# Tuning the lattice parameter c of TaNbN2 (Cm) through the pressure

The question was which pressure brings the lattice parameter c of TaNbN2 (Cm) to 5.3025 Å, give or take 0.0060 Å. I answered it with PBEsol runs in SIESTA. Keep in mind that the settings are limited to 0, 3, 6 and 12 GPa.

I started at 0 GPa. That gave 5.4260 Å. The value is too high. From physics, pressure usually shortens the lattice parameters. So the next run uses 3 GPa. The result is 5.3941 Å. Drawing a straight line through the last two points gives about 11.6 GPa. The closest I could run was 12 GPa, which gave 5.3059 Å. This lies within the tolerance of the target. The search took three runs.

Below is each run I described, in the same order.

| pressure (GPa) | c (Å) |
|---|---|
| 0 | 5.4260 |
| 3 | 5.3941 |
| 12 | 5.3059 |